We ask at which biaxial strain in the (11-20) plane the density of Si3Ge2 (R-3m) reaches 3.52 g/cm³, within 0.01 g/cm³. PBE calculations in VASP answer this. Calculations are available only at 0, +1.5, +3 and +4.5 %.

The search begins at +1.5 %, with a result of 3.44 g/cm³.

Because stretching a crystal usually lowers its density, a result that is too low points to 0 %. That setting gives 3.52 g/cm³.

The tolerance is met, and the search ends here.